For Hf3Sn3N8 (R-3m), where does the volume per atom hit 13.779 Å³, to within 0.010 Å³, as we vary the share of Hf replaced by Zr? We find out with PET-OMat-S in UPET. Now, runs can be done at 0, 33.3, 66.7 and 100 %, but not at any other setting.

The first run is at 0 %, and it comes out at 13.510 Å³. An extreme setting was tried first, and its value is too low. The search therefore moves to the remaining side, starting with 66.7 %, which yields 13.684 Å³. We're heading in the right direction, just not far enough yet. Going on to 100 % gives 13.774 Å³. So we have hit the target of 13.779 Å³ within the tolerance, and it took three runs in total.